# Finding the pressure that gives K2NaAsCl6 (Fm-3m) a chosen volume per atom

The pressure is varied until the volume per atom of K2NaAsCl6 (Fm-3m), calculated with r2SCAN+D3(BJ) in GPAW, lies within 0.2 Å³ of 24.5 Å³. Calculations are available only at 0, 1, 2 and 4 GPa.

A first run at 4 GPa yields 23.8 Å³.

The value so far is too low. Since pressure lowers the volume per atom, the next setting is 2 GPa, which gives 25.0 Å³.

The target of 24.5 Å³ falls between the results for the adjacent settings 2 GPa and 4 GPa, and neither is within the tolerance. Interpolation gives about 2.8 GPa. Of the settings available, 2 GPa is closest, with 25.0 Å³.